Search log for Ti2AlN (P6_3/mmc): which biaxial strain in the (0001) plane gives an in-plane stress of -4.60 GPa, with a tolerance of 0.80 GPa? Each point is a PBEsol calculation in VASP. Available settings for the runs: -2.4, -1.2, +1.2 and +2.4 %, and no others.

Run 1, at -2.4 %, comes out at -9.23 GPa.

With the value too low and the fact that more stretching needs more tensile stress, +1.2 % is the next setting to run. It yields 3.89 GPa.

The target should fall at about -1.1 %, going by a straight line through the last two runs. -1.2 % is the nearest available choice and gives -4.31 GPa.

Close enough to -4.60 GPa. Done after three runs.